This entry determines, by calculations with PBEsol in VASP 6.6.1, the biaxial strain in the (0001) plane that brings the mean nearest-neighbour distance of GaInAs2 (R3m) to 2.538 Å within 0.002 Å. Runs can be performed only at 0, +1.5, +3 and +4.5 %.

A first run at 0 % gives 2.499 Å.

The search has so far produced a value that is too low. Because stretching a crystal usually moves its atoms apart, it proceeds to +3 %, where the result is 2.526 Å.

The straight line through the two most recent results meets the target at about +4.3 %. The nearest possible setting is +4.5 %, and it gives 2.538 Å.

The setting +4.5 % gives 2.538 Å, which meets the target. In all, three runs were needed.